### Search for the share of Os replaced by Ru that gives Os (hcp) a target density of states near the Fermi level

The search concerns Os (hcp): which share of Os replaced by Ru gives a density of states near the Fermi level of 0.666 states/eV per atom, within 0.010 states/eV per atom? It is carried out with PBE in FLEUR MaX-R8.1. Runs can be performed at the following settings only: 0, 25, 50, 75 and 100 %.

First, 50 % is tried, giving 0.729 states/eV per atom.

The result exceeds the target. To learn the direction, a second run is made at 25 %. It gives 0.673 states/eV per atom. With this, the target of 0.666 states/eV per atom is matched within the tolerance. The search ends here.